### Strain along [0001] under uniaxial stress as a route to a target band gap in Ga2AsP (R3m)

This search looks for the strain along [0001] under uniaxial stress at which the band gap of Ga2AsP (R3m) equals 0.661 eV, to within 0.010 eV. All runs are done with PBE in FLEUR MaX-R8.1. The available settings are 0, +0.8, +1.6 and +2.4 %, and no others can be run.

A first run at 0 % gives 0.726 eV.

The first run used a setting at one end of the range, and its result was too high. Only settings on one side of it remain. The next run uses +0.8 % and gives 0.665 eV. That meets the target within the tolerance, so the search finishes with two runs.